Which of the films with (10-10) faces that contain copper has the wanted work function

The question was which of these 10 films with (10-10) faces that contain copper has a work function of 4.67 eV, give or take 0.05 eV. I ran the candidates one by one with PBE in Quantum ESPRESSO. Below is what earlier calculations give for the mean nearest-neighbour distance of each candidate.

| candidate | crystal structure | film | mean nearest-neighbour distance (Å) |
|---|---|---|---|
| Al3Cu2(10-10) | P-3m1 | 14.4 Å | 2.4750 |
| InCuO2(10-10) | R-3m | 5.8 Å | 1.8788 |
| Cu3Au3Pb2Sb4(10-10) | – | 11 Å, Pb at the surface | 2.6987 |
| CuAuSb2(10-10) | – | 11 Å, Sb at the surface | 2.6789 |
| In2Cu3Au3Sb4(10-10) | – | 11 Å, In at the surface | 2.6956 |
| Al2Cu(10-10) | CdI2 type | 10.0 Å | 2.5112 |
| CoCu(10-10) | P-3m1 | 4.4 Å | 2.4517 |
| Cu3Ag2Au3Sb4(10-10) | – | 11 Å, Ag at the surface | 2.6586 |
| CuPt(10-10) | R-3m | 3.9 Å | 2.5637 |
| NiCu2Ag(10-10) | P-3m1 | 6.9 Å | 2.5071 |

The choice follows a trend seen for films with (10-10) faces that contain copper: where the mean nearest-neighbour distance is larger, the work function is mostly smaller.

The first candidate was Al3Cu2(10-10). Its work function came out at 4.60 eV. That is too low, so I picked a crystal with a smaller mean nearest-neighbour distance: CoCu(10-10), at 2.4517 Å. It gave 4.70 eV. This one fits, so I stopped here.